# Screening of crystals of space group Amm2 for a target density

Which of 14 crystals of space group Amm2 has a density of 8.12 g/cm³, to within 0.20 g/cm³, is determined by calculating one candidate after another with PBE in GPAW.

The candidates are listed below together with their mean atomic masses, which are known in advance.

| candidate | mean atomic mass (u) |
|---|---|
| KNa2S3 | 30.2 |
| WMoSi2Ge2 | 80.2 |
| Pd4Pt2Si3 | 100.0 |
| TaSi3Ge4 | 69.5 |
| Zr3CoPd2Ge3 | 84.8 |
| NbMnB2 | 42.4 |
| Ba2CaTi3O9 | 40.2 |
| BaCaTi2O6 | 36.9 |
| Si3SnC4 | 31.4 |
| TaNbMo2P4 | 73.7 |
| Sr2TiSnO6 | 43.8 |
| BaTi2PbO6 | 53.6 |
| Li2Ta2P3Cl3 | 57.5 |
| Ca2ZnPt | 85.2 |

In earlier results for crystals of space group Amm2, the mean atomic mass and the density mostly increase together. This relation, limited to crystals of space group Amm2, served as a guide in the search.

The search is started with WMoSi2Ge2, which gives 9.18 g/cm³. With the result above the target, TaSi3Ge4 is selected next for its lower mean atomic mass of 69.5 u. This yields 4.97 g/cm³. Assuming a linear relation between the last two points, the target corresponds to a mean atomic mass of roughly 77.5 u. Among the candidates left, TaNbMo2P4 is closest at 73.7 u, and it yields 8.02 g/cm³. This crystal is thus the one sought, and no further candidates were calculated. In total, three runs were made.